The task is to find which of 11 crystals that contain zinc has a longitudinal speed of sound of 3.4 km/s, within 0.1 km/s. The longitudinal speed of sound is calculated with PET-OMAD-S+D3(BJ) in UPET, one candidate at a time.

The mean atomic mass is already known for all candidates. It is listed in the following table.

```
candidate          mean atomic mass (u)
ZnIn2Se4 (Ama2)                      87
Zn6TeSe3S2 (C2)                      68
Zn2BeSeS2 (I-4m2)                    47
Zn2SiGeP4 (I-4)                      44
ZnIn2Se4 (Aem2)                      87
MgZn5Te3S3 (P3m1)                    69
ZnGeN2 (R-3m)                        42
Mg2ZnCdSe4 (P3m1)                    68
Zn2SiGeSb4 (I-4)                     90
MgZnCd2Se4 (Amm2)                    79
Zn6Te2Se3S (C2)                      76
```

Earlier results for crystals that contain zinc show that those with a higher mean atomic mass mostly have a lower longitudinal speed of sound. This guides the choice of the next candidate.

1. Starting with Mg2ZnCdSe4, we find a longitudinal speed of sound of 4.0 km/s.
2. Too high. Following the rule of thumb, we choose Zn6Te2Se3S, whose mean atomic mass of 76 u is higher, and find 4.2 km/s.
3. With Zn6Te2Se3S the value moved the wrong way. The mean atomic mass guides the search, but it does not decide everything, and we carry on. Since the value is too high, the next candidate is ZnIn2Se4 (Ama2), with a higher mean atomic mass of 87 u. Its result is 3.4 km/s.

This crystal is therefore the one we were looking for.